Adjusting biaxial strain in the (001) plane to reach a chosen density in InSb (zinc blende)

Goal: a density of 5.68 g/cm³ (within 0.01 g/cm³) for InSb (zinc blende), to be reached by adjusting the biaxial strain in the (001) plane. All runs used PBEsol in GPAW. We could run the calculations at 0, +1, +2 and +3 %, and at no other settings.

First run at 0 %: 5.73 g/cm³.

So far the result was too high. It is known that stretching a crystal usually lowers its density. On that basis +1 % was chosen next. It gave 5.68 g/cm³.

This result was close enough to the target of 5.68 g/cm³, within the tolerance, and the search was finished.